Task: find the pressure at which the lattice parameter c of PtRu9 (P-6m2) reached 22.1977 Å, within 0.0200 Å. Calculations were run with GFN1-xTB in tblite. The runs were limited to 0, 2.5, 5 and 10 GPa. No other settings were possible.

First run at 0 GPa: 22.4448 Å.

Since the value was too high and pressure usually shortens the lattice parameters, the setting was moved to 5 GPa. That run gave 22.1882 Å. This result was close enough to the target of 22.1977 Å, within the tolerance, and the search was finished.